# Search over biaxial strain in the (001) plane for a target band gap in AlGaCu2O4 (Imm2)

Task: find the biaxial strain in the (001) plane at which the band gap of AlGaCu2O4 (Imm2) reaches 1.349 eV, within 0.010 eV. Calculations use PBEsol in VASP. Only -1, -0.5, 0, +0.5 and +1 % are available as settings for the runs.

Starting at 0 %, the result is 1.464 eV.

Since the value is too high and one run does not show the trend, the next run is at −1 %. Result: 1.557 eV.

The last two runs, joined by a straight line, point to roughly +1.24 %. Run at +1 %: 1.353 eV.

That meets the target of 1.349 eV within the set tolerance, so no further runs are needed.